Exercise: which of 14 crystals with the cubic perovskite structure has a lattice parameter a of 4.3079 Å, within 0.0700 Å? The lattice parameter a is calculated with PBE in VASP, one candidate at a time.

The mean atomic mass of each candidate is already known. It is listed below.

```
candidate  mean atomic mass (u)
TlSnF3                       76
RbHgBr3                     105
BaCuF3                       52
CsTlF3                       79
CsCuCl3                      61
AlGaO3                       29
MgTiO3                       24
RuPbO3                       71
RbHgCl3                      78
ZnCuH3                       26
BaTaO3                       73
CsMgF3                       43
LaGaO3                       51
RbHgF3                       69
```

What do earlier results tell us? For crystals with the cubic perovskite structure, the lattice parameter a is mostly larger when the mean atomic mass is higher. We pick candidates with this in mind.

We start with CsCuCl3. The result is 4.9870 Å. We are too high. A crystal with a lower mean atomic mass should help. CsMgF3 has 43 u and gives 4.2474 Å. With 4.2474 Å, CsMgF3 meets the target. The search is over after two runs.